## Selecting among crystals that contain indium by minimum direct gap

This search covered 9 crystals that contain indium and sought a minimum direct gap of 0.345 eV, within 0.040 eV. Each candidate was calculated individually with LDA (VWN) using FLEUR MaX-R8.1. The calculations were carried out on structures relaxed with PBE+D3(BJ). The mean atomic mass, already known for every candidate, is listed in the following table.

```json
[
  {"candidate": "InCuBr4 (C2/m)", "mean atomic mass (u)": 83},
  {"candidate": "InAgCl4 (C2/m)", "mean atomic mass (u)": 61},
  {"candidate": "In2SeS (P6_3mc)", "mean atomic mass (u)": 85},
  {"candidate": "In4Se3S (P3m1)", "mean atomic mass (u)": 91},
  {"candidate": "GaIn3S4 (P3m1)", "mean atomic mass (u)": 68},
  {"candidate": "In2S3 (P-3m1)", "mean atomic mass (u)": 65},
  {"candidate": "InSbTeSe2 (R3m)", "mean atomic mass (u)": 104},
  {"candidate": "GaInS2 (P6_3mc)", "mean atomic mass (u)": 62},
  {"candidate": "LiInPCl (R3m)", "mean atomic mass (u)": 47}
]
```

The selection relied on a trend observed earlier for crystals that contain indium: where the mean atomic mass was higher, the minimum direct gap was mostly smaller.

The first candidate was In4Se3S, with a calculated minimum direct gap of 0.216 eV. This result was too low, so a crystal with a lower mean atomic mass was taken next: In2SeS, with 85 u, gave 0.359 eV. The result met the target of 0.345 eV within the tolerance, and this crystal was taken as the one sought.